### Search among crystals of space group C2/m for a given band gap

Which of 11 crystals of space group C2/m had a band gap of 5.9 eV, to within 0.2 eV, was determined by calculating one candidate at a time with r2SCAN in the unnamed code. The mean nearest-neighbour distance of each candidate was known from earlier calculations and is listed in the table below.

| candidate | mean nearest-neighbour distance (Å) |
|---|---|
| VMoSi4 | 2.560 |
| NbInO4 | 1.940 |
| TiMo3N4 | 2.140 |
| CdSn5Se6 | 2.900 |
| Cd4Pt3 | 2.722 |
| Na2CO3 | 1.663 |
| MgP2O6 | 1.577 |
| V3CN2 | 2.024 |
| ZrGeO4 | 1.837 |
| Al2InCu3O6 | 1.888 |
| Ni3Se4 | 2.412 |

Since earlier results for crystals of space group C2/m had mostly paired a larger mean nearest-neighbour distance with a smaller band gap, this relation was used to pick the next candidate.

1. The first candidate was CdSn5Se6, with a band gap of 0.2 eV.
2. A result that low called for a smaller mean nearest-neighbour distance. The next candidate, ZrGeO4, with a mean nearest-neighbour distance of 1.837 Å, gave 4.5 eV.
3. The value lay below the target. MgP2O6, with a smaller mean nearest-neighbour distance of 1.577 Å, was calculated next and gave 5.9 eV.

This was the crystal that had been looked for, and the search ended.